### Reaching a set electronic permittivity in Ba2ZrSnO6 (P4/mmm) by changing the biaxial strain in the (001) plane

The question is at which biaxial strain in the (001) plane the electronic permittivity of Ba2ZrSnO6 (P4/mmm) reaches 4.780, within 0.004. We answer it with PBEsol calculations in VASP. The available runs are at -2.4, -1.2, 0, +1.2 and +2.4 % only.

Starting from +2.4 %, we obtain 4.812.

The first run used an end of the available range and gave a value above the target. Only settings on one side remain, so +1.2 % is run next. It gives 4.789.

Right direction, too short a step. At 0 %, further on, we get 4.768.

The target 4.780 falls between the results for 0 % and +1.2 %, which sit next to each other in the list of settings. Both miss the tolerance. The best we can do is +1.2 %, with 4.789. Interpolating linearly, the target would be hit at about +0.7 %.